The question is at which shear strain ε_xz the energy above the undeformed crystal of MoSi2 (I4/mmm) equals 4.6 meV/atom, to within 0.5 meV/atom. It is answered by PBE calculations carried out in the unnamed plane-wave code. Runs are available only at the following settings: +0.29, +0.57, +0.86, +1.14, +1.43 and +1.71 %.

Starting at +0.29 %, the result is 0.3 meV/atom.

The current result is too low. It is known that the energy rises as the crystal is deformed further. Accordingly, +1.14 % is chosen next. Result: 4.3 meV/atom. This value lies within the tolerance around the target of 4.6 meV/atom, so the search stops here.